We searched for the pressure that gave Co2Pd2IrSi5 (P4mm) a density of 8.90 g/cm³, within 0.02 g/cm³. The calculations used r2SCAN in VASP. The answer had to come from runs at 0, 3, 6 and 9 GPa. Those were the only settings allowed.

We started at 6 GPa. The result was 9.14 g/cm³. Pressure raises the density. The value so far was too high, so this fixed the side to search. We ran 3 GPa and obtained 9.02 g/cm³.

The linear estimate from the last two runs was about 0.0 GPa. The nearest setting we could use was 0 GPa. There the value was 8.90 g/cm³. That met the tolerance. The search was over after three runs.